Tuning the maximum zone-centre phonon frequency without LO shift of CoSi (P2_13) by biaxial strain in the (001) plane

Exercise: at which biaxial strain in the (001) plane does the maximum zone-centre phonon frequency without LO shift of CoSi (P2_13) reach 440.77 cm⁻¹, within 0.60 cm⁻¹? We answer this with PBEsol calculations in GPAW. Consider only -0.5, 0, +0.5 and +1 %, since runs at any other setting are not possible here.

The run at -0.5 % returns 446.96 cm⁻¹.
At the outermost setting the value is too high. The remaining candidates all lie on one side, and the next is +0.5 %. This run gives 437.98 cm⁻¹.
The line through the two most recent results meets the target at roughly +0.19 %. Rounded to an available setting, this is 0 %, giving 440.69 cm⁻¹.
This lies within the tolerance, and the search ends.